Selecting among point defects in crystals that contain antimony by substitution energy

Which of 10 point defects in crystals that contain antimony has a substitution energy of −0.346 eV, within 0.040 eV? To answer this, the candidates are calculated one at a time with PBE+D3(BJ) in Quantum ESPRESSO.

The following table collects known values. It lists the change in volume per atom of each candidate, as found in earlier calculations.

```
candidate  crystal structure                      defect  change in volume (%)
BiSbTe2Se                R3m  Zn-doped, cell of 35 atoms                −1.751
Sb2Te2S                   P1  Bi-doped, cell of 30 atoms                 0.731
Sb2O5                   Cmcm   F-doped, cell of 42 atoms                 2.244
SbSeI                   Pnma  Br-doped, cell of 24 atoms                 0.976
BiSb3Te5S                R3m  As-doped, cell of 40 atoms                −1.435
SbBr3                   C2/m   I-doped, cell of 32 atoms                 1.047
SbI4                    Imma  Ge-doped, cell of 30 atoms                −0.527
SbSBr                   Pnma  As-doped, cell of 24 atoms                 0.578
Sb2AsS2                 C2/m  Te-doped, cell of 30 atoms                 0.734
BiSbTe2S                 R3m  Br-doped, cell of 35 atoms                 1.465
```

Earlier work on point defects in crystals that contain antimony gives a rule. A larger change in volume per atom mostly means a lower substitution energy. The search follows this rule.

Br-doped SbSeI is the first candidate. Its substitution energy is 0.426 eV. This is too high. So the next candidate should have a larger change in volume per atom. It is Br-doped BiSbTe2S, with a change in volume per atom of 1.465 %. It gives 0.310 eV. The value is too high. So the search moves to a larger change in volume per atom. The next candidate is F-doped Sb2O5 (2.244 %), which gives −0.365 eV. This is the crystal that was looked for. The search ends here.